The search covers 13 crystals of three elements. The goal is a band gap within 0.10 eV of 3.44 eV, computed with N12 in VASP 6.6.1 for one candidate after another. Earlier calculations give the mean nearest-neighbour distance of each candidate:

| candidate | mean nearest-neighbour distance (Å) |
|---|---|
| BeCu3Te4 (P-43m) | 2.4366 |
| MgGeSb2 (I-42d) | 2.6830 |
| Ni3CuSn2 (P6/mmm) | 2.5515 |
| AlInP2 (I-42d) | 2.3891 |
| CaMn2As2 (P-3m1) | 2.4431 |
| GaAgSe2 (I-42d) | 2.4733 |
| Al4Ni5Cu (P4/mmm) | 2.4533 |
| BaTiO3 (R3m) | 2.0369 |
| ZnSnP2 (I-42d) | 2.3992 |
| Al3As2P (Imm2) | 2.3746 |
| MgHgS2 (R-3m) | 2.3760 |
| SrTiO3 (I4/mcm) | 2.0836 |
| MgTiO3 (R3c) | 1.8724 |

In earlier results on crystals of three elements, the band gap was mostly smaller for those with a larger mean nearest-neighbour distance. This trend guides the choice.

1. BaTiO3 is calculated first and gives 2.44 eV.
2. This is too low, so the next candidate has a smaller mean nearest-neighbour distance: MgTiO3, at 1.8724 Å. It gives 3.40 eV.

That matches the target of 3.44 eV, and the search among the crystals stops here.